Target: a density of states near the Fermi level of 0.823 states/eV per atom, within 0.020 states/eV per atom, among 9 films that contain silicon. Calculations are WC in SIESTA, one candidate per run. The mean nearest-neighbour distance for every candidate is known from previous runs. Here they are:

```
candidate          crystal structure                     film  mean nearest-neighbour distance (Å)
Si3Sn3Se2O10(010)                  –  10 Å, Se at the surface                               1.9106
Si3C(11-20)                      R3m                    4.9 Å                               1.9977
CoNiSi2(010)                  Pmn2_1                    5.1 Å                               2.2792
TiSi(100)                       Cmmm                    7.3 Å                               2.6229
Nb3Si3SnAs2(100)                   –  10 Å, Sn at the surface                               2.5937
Nb3GaSi3As2(100)                   –  10 Å, Ga at the surface                               2.5816
NiSi2P3(100)                    Imm2                    5.2 Å                               2.2243
TiPdSi2(010)                  P2_1/m                    3.5 Å                               2.4740
Si7C(11-20)                     P3m1                    5.4 Å                               2.1793
```

Among films that contain silicon, a larger mean nearest-neighbour distance has mostly gone with a higher density of states near the Fermi level in earlier results, so I let that guide the choice.

1. Candidate 1 is NiSi2P3(100). Result: 0.605 states/eV per atom.
2. Too low. I moved to TiPdSi2(010), whose mean nearest-neighbour distance is larger (2.4740 Å), and got 0.812 states/eV per atom.

This is within tolerance, so the search ends here after two runs.